For ZrHfN2 (P-6m2), the biaxial strain in the (0001) plane that brings the volume per atom to 11.09 Å³ within 0.03 Å³ was sought through calculations with LDA in VASP 6.6.1. No settings other than -1.6, -0.8, 0, +0.8 and +1.6 % can be used in the calculations.

The search was begun at 0 %, where 11.37 Å³ was obtained. The result up to this point was too high. This, together with the fact that stretching a crystal usually gives it more volume, led to -0.8 % being calculated next, and 11.23 Å³ was obtained. A linear estimate from the last two runs places the target near -1.60 %. The run was made at -1.6 %, the closest setting available, and gave 11.10 Å³. This result is within the tolerance, so the search was concluded.